# Selecting one of the crystals that contain gallium by its band gap

Which of 13 crystals that contain gallium has a band gap of 0.668 eV, within 0.060 eV? The band gap is calculated for one candidate at a time with PBE in CP2K. Lattice and atomic positions were taken from an earlier relaxation carried out with r2SCAN.

Known values of the mean atomic mass for the candidates are as follows.

\begin{tabular}{lr}
\hline
candidate & mean atomic mass (u) \\
\hline
GaB5Sb2As4 (Cm) & 55.58 \\
Al3Ga3Sb2As4 (Cm) & 69.44 \\
AlGa2InO6 (Cm) & 37.72 \\
GaAlAs2 (Cm) & 61.64 \\
Al2GaP3 (Imm2) & 36.10 \\
Sc3GaN4 (C2/m) & 32.58 \\
AlGa2InSb4 (R3m) & 96.04 \\
GaAlP2 (Cm) & 39.66 \\
Al2GaInS6 (P-6m2) & 43.09 \\
Al2Ga3InP6 (Cm) & 46.98 \\
Ga2In4Sb3As3 (C2) & 99.06 \\
GaAlSb2 (Cm) & 85.06 \\
GaIn2Sb2As (P3m1) & 102.97 \\
\hline
\end{tabular}

In earlier results for crystals that contain gallium, those with a higher mean atomic mass mostly had a smaller band gap. This trend is used to decide which candidate to try next.

The first candidate is Al2GaP3, with a band gap of 1.623 eV. The value is too high, so the search turns to a higher mean atomic mass: Al3Ga3Sb2As4, at 69.44 u, gives 0.627 eV. The result matches the target of 0.668 eV within the tolerance, and this crystal is the one sought. The search ends after two runs.